A search was made among 13 crystals of space group Cc for a formation energy of -0.530 eV/atom, within 0.070 eV/atom, with each candidate calculated in turn using PBEsol in the unnamed code.

Previously calculated values of the mean nearest-neighbour distance for the candidates were as follows.

```
candidate    mean nearest-neighbour distance (Å)
ZrSiN2O                                     1.73
MnFeP2                                      2.22
AlAsN2O                                     1.74
HfSiN2O                                     1.73
SiGe5P8                                     2.30
CuGe2As3                                    2.36
In2SeS2                                     2.49
TiGeP2O                                     1.99
Ga3AsP2                                     2.37
CdAg2SnTe3S                                 2.59
SiSnN2O                                     1.74
Al3AsP2                                     2.38
Hg3SeS2                                     2.56
```

In earlier results for crystals of space group Cc, crystals whose mean nearest-neighbour distance was larger mostly also had a higher formation energy. Candidates were chosen with this in mind.

The search began with Hg3SeS2, which gave a formation energy of -0.201 eV/atom. As the value exceeded the target, the next candidate was Al3AsP2, whose mean nearest-neighbour distance was smaller at 2.38 Å. The result was -0.529 eV/atom. With this result the search was complete, as the crystal met the target.